We have 12 crystals of space group P2/m. We want one with a maximum atomic spin moment of 3.70 μB, give or take 0.20 μB. Each candidate is calculated separately with PBE+U in VASP.

Here is the volume per atom of each candidate. We know these from earlier calculations.

```
candidate    volume per atom (Å³)
Ba4CrPb3O12                 15.41
Na4Cr3NiO8                  10.66
EuGa2P2                     22.48
Fe4PtO5                     12.84
Co11CuO16                    9.71
Gd4In5Co2                   24.41
CoPtIr2O6                   11.51
Cr3NiAg4O8                  11.72
GdNiSi3                     16.67
Ba2Fe3O5                    16.19
Na3TiFe3O8                  11.66
Sr4CaMn5O15                 11.53
```

We can lean on earlier results for crystals of space group P2/m. In those, the maximum atomic spin moment is mostly larger where the volume per atom is larger. So we pick candidates with that in mind.

Take Cr3NiAg4O8 first. It gives 2.96 μB.

Too low. We move to Fe4PtO5, whose volume per atom is larger at 12.84 Å³. That gives 3.72 μB.

That is close enough to the target. This crystal is the one, and it took two runs to find.